## Density of Bi5SbTe7Se2 (P3m1) as a function of biaxial strain in the (0001) plane

The aim is the biaxial strain in the (0001) plane at which Bi5SbTe7Se2 (P3m1) has a density of 7.15 g/cm³, within 0.01 g/cm³. Runs with rVV10 in the unnamed code are used to find it. The available settings are limited to -0.5, 0, +0.5 and +1 %.

The first run, at +1 %, gives 7.09 g/cm³. It is known that stretching a crystal usually lowers its density. The value so far being too low, 0 % was chosen next and gave 7.15 g/cm³. This is within the tolerance. The search ends after two runs.